Which of 8 crystals that contain oxygen has a minimum direct gap of 6.624 eV, within 0.090 eV? I calculate the minimum direct gap with r2SCAN in VASP, one candidate at a time. For every candidate, the mean atomic mass is known in advance and given below.

```
candidate	mean atomic mass (u)
Na4GeO3 (Cc)	26.57
Hf2Si2SO7 (Cm)	46.43
TaNb2BiO10 (Amm2)	52.55
ZrGe2S2O4 (P1)	40.51
Hf3TiO8 (Pmmm)	59.28
Mg2Sc3GaO8 (R-3m)	27.23
SiCO4 (P321)	17.35
LaHfNO2 (I2_12_12_1)	72.68
```

For crystals that contain oxygen, earlier results link a higher mean atomic mass to a lower value of minimum direct gap in most cases. I pick candidates with this in mind.

1. First I calculate Hf3TiO8 and get 2.071 eV.
2. Below the target. A crystal with a lower mean atomic mass comes next, Na4GeO3 with 26.57 u, giving 2.441 eV.
3. That is too low, so I take a crystal with a lower mean atomic mass next: SiCO4, whose mean atomic mass is 17.35 u. It gives 6.570 eV.

This is the crystal I was looking for, so the search ends here.